Screening crystals that contain zirconium by formation energy

Among 11 crystals that contain zirconium, I looked for one with a formation energy of -0.6607 eV/atom, within 0.1000 eV/atom, calculating the formation energy with MACE-MPA-0 in MACE for one candidate at a time. As a starting point, here are the mean nearest-neighbour distances of the candidates from earlier calculations.

```
candidate           mean nearest-neighbour distance (Å)
Zr2Hf2C3N (R3m)                                   2.298
SrZrHfPbO6 (R3m)                                  2.160
ZrHfIrP (Pm)                                      2.596
ZrRuSnPbO6 (R3m)                                  2.107
ZrHfSn2O8 (Pmm2)                                  1.996
ZrCo5NiSi6 (Cmm2)                                 2.371
Sr2ZrPbO6 (I4/m)                                  2.218
ZrTaSiGe (Pmmm)                                   2.675
Zr3HfO8 (Immm)                                    2.110
SrLaZr2O6 (I-42m)                                 2.217
Zr2AlBiTe2 (P-4m2)                                2.956
```

Among crystals that contain zirconium, a larger mean nearest-neighbour distance has mostly gone together with a higher formation energy in earlier results, and this guided the search. The search began with ZrRuSnPbO6, which gave -1.8254 eV/atom. This value is too low. A larger mean nearest-neighbour distance was called for, so I chose ZrCo5NiSi6, at 2.371 Å, which gave -0.5801 eV/atom. This is the crystal I was looking for, so the search ends here.